The question addressed here is at which biaxial strain in the (001) plane the mean nearest-neighbour distance of BaZrO3 (I4/mcm) reaches 2.2652 Å, within 0.0020 Å. It is answered by PBE calculations in VASP 6.6.1. Calculations can be carried out only at -1, -0.5, 0, +0.5 and +1 %.

The initial run is made at 0 % and yields 2.2878 Å. The current value is too high. It is known that stretching a crystal usually moves its atoms apart. The search therefore moves to -0.5 %, which yields 2.2797 Å. A straight line through the last two runs reaches the target at about -1.40 %. The nearest available setting, -1 %, gives 2.2656 Å. With this result inside the tolerance, the search ends.